Control of the strain normal to the plane of Mg4CuO5 (I4/mmm) by biaxial strain in the (001) plane

At which biaxial strain in the (001) plane does the strain normal to the plane of Mg4CuO5 (I4/mmm) reach 1.7 %, within 0.2 %? We answer this with PBEsol calculations in VASP. The accessible settings are restricted to -2, -1, +1 and +2 %.

The first run, at +1 %, gives -0.8 %. With the value too low, the next step follows from physics: a crystal that is stretched in a plane usually gets thinner across it. Hence -1 %, giving 0.8 %.

The last two results, joined by a straight line, meet the target near -2.1 %. At -2 %, the closest available setting, the value is 1.7 %. The result lies within tolerance, so the search stops after three runs.